To find where the formation energy of RbHf2AlO6 (P4/mmm) equals -1.38 eV/atom within 0.08 eV/atom, we vary the share of O replaced by S and calculate each setting with SevenNet-l3i5+D3(BJ) in SevenNet. We compute this quantity only at 0, 16.7, 66.7, 83.3 and 100 %.

We start at 83.3 % and obtain -1.64 eV/atom. The value falls short of the target. Since one run does not reveal the direction, we calculate a second point at 16.7 % and obtain -2.55 eV/atom.

Since the step points in the wrong direction, we reverse and calculate at 100 %, which gives -1.34 eV/atom. The result meets the tolerance, and no further runs are needed.